Screening crystals that contain aluminium by Young's modulus

Problem: which of 12 crystals that contain aluminium has a Young's modulus of 280.69 GPa, within 8.00 GPa? The Young's modulus is calculated with r2SCAN in the unnamed code, one candidate at a time.

From earlier calculations, the formation energy of every candidate is known. The values are:

```
candidate,structure,formation energy (eV/atom)
Al2GaSbAs2,P3m1,-0.41
ScAl3,Cu3Au type,-0.49
AlCuSe2,I-42d,-0.75
AlBO3,R-3c,-2.96
Al6Cu3PtRu2,P4/mmm,-0.59
AlGa3Co4,Im-3m,-0.27
NbAl5Ir2,I4/mmm,-0.73
AlRuO3,cubic perovskite,-1.42
Al5Ga3As4N4,Cm,-0.30
AlGa2In3P6,P31m,-0.44
Y2Sc3AlN6,C2,-1.85
AlAs,rock salt,-0.27
```

Earlier results for crystals that contain aluminium show that those with a higher formation energy mostly have a lower Young's modulus. This guides the choice of the next candidate.

The first candidate is Al2GaSbAs2. Its Young's modulus comes out at 99.34 GPa.

Since the value is below the target, we move to a lower formation energy and take Y2Sc3AlN6, whose formation energy is −1.85 eV/atom. The result is 285.97 GPa.

The result is within the tolerance, so this is the crystal that was looked for.